For BaTiO3 (cubic perovskite), the isotropic strain is sought at which the band gap amounts to 1.69 eV, with a tolerance of 0.01 eV. Calculations with LDA in the unnamed code serve to find it. The settings open to calculation are restricted to 0, +0.6, +1.2, +2.4 and +3 %.

A value of 1.83 eV results from the first run, at 0 %. A value that is too high was obtained in the first run, which used the end point of the range of settings. The remaining settings all lie on one side of it, and +1.2 % is taken next. It gives 1.76 eV.

A straight line through the last two runs reaches the target at about +2.40 %. The nearest available setting is +2.4 %, which gives 1.69 eV. The deviation from the target of 1.69 eV is within the tolerance, so the search stops here, after three runs in all.

The following table records all of the runs described above, in chronological order.

```json
[
  {"strain (%)": 0, "band gap (eV)": 1.83},
  {"strain (%)": 1.2, "band gap (eV)": 1.76},
  {"strain (%)": 2.4, "band gap (eV)": 1.69}
]
```